This section searches 10 crystals of three elements for a minimum optical phonon frequency of 180 cm⁻¹, with a tolerance of 6 cm⁻¹. The calculations use PET-OMAD-S+D3(BJ) in UPET and proceed candidate by candidate. The following table gives the bulk modulus of the candidates. The values come from earlier calculations.

| candidate | structure | bulk modulus (GPa) |
|---|---|---|
| Si5PbC6 | P3m1 | 195.66 |
| Al2AsP | P3m1 | 82.93 |
| ZnCd3Se4 | P2_1 | 58.19 |
| Sb4Te3Se3 | C2/m | 48.28 |
| GaAlSb2 | P-4m2 | 54.72 |
| Al3AsP2 | Imm2 | 81.70 |
| Si5SnC6 | Cm | 203.47 |
| Si3Ge3N8 | R-3m | 270.12 |
| AlGeP | P3m1 | 79.87 |
| Mg3Te2Se | P3m1 | 40.67 |

Among crystals of three elements, a higher bulk modulus has mostly gone with a higher minimum optical phonon frequency in earlier results. The search uses this to choose among the candidates. For Al2AsP, the first candidate, the calculation yields 74 cm⁻¹. The value lies below the target. A higher bulk modulus is called for, and Si5SnC6, at 203.47 GPa, gives 129 cm⁻¹. Too low a result points to a crystal with a higher bulk modulus. The choice is Si3Ge3N8, with 270.12 GPa. It yields 223 cm⁻¹. The rule that guided the search, together with the results obtained, points to a bulk modulus between 203.47 GPa and 270.12 GPa. No candidate that remains untried has a bulk modulus in this range. The search therefore ends here without a result. Of the crystals computed, Si3Ge3N8 came closest, with 223 cm⁻¹.